Using r2SCAN in VASP, we went through 9 crystals that contain sulfur one candidate at a time, looking for one with a maximum zone-centre phonon frequency without LO shift of 343 cm⁻¹, within 10 cm⁻¹. For reference, the table below lists the mean nearest-neighbour distance of each candidate, taken from earlier calculations.

| candidate | structure | mean nearest-neighbour distance (Å) |
|---|---|---|
| SnPbTeS | Pmmn | 2.9778 |
| Mg2SeS | I-42d | 2.4832 |
| HfS2 | Fd-3m | 2.5427 |
| LaSCl | P4/nmm | 2.8277 |
| PtS | P4_2/mmc | 2.3217 |
| Bi4TeSO4 | Cmmm | 2.5289 |
| Ba2SeS | P4/mmm | 3.2828 |
| Cd4Te3S | Pmm2 | 2.6990 |
| CaS2 | Immm | 2.3756 |

For crystals that contain sulfur, earlier results indicate that the maximum zone-centre phonon frequency without LO shift is mostly lower where the mean nearest-neighbour distance is larger. We rely on this when choosing candidates. We begin with PtS, whose maximum zone-centre phonon frequency without LO shift comes out at 473 cm⁻¹. Being above the target, this calls for a candidate with a larger mean nearest-neighbour distance. Cd4Te3S, at 2.6990 Å, gives 253 cm⁻¹. A linear estimate from the two latest results points to a mean nearest-neighbour distance around 2.5446 Å, and HfS2 (2.5427 Å) is the nearest candidate still left. It gives 338 cm⁻¹. The result falls within the tolerance, so this is the crystal the search was after.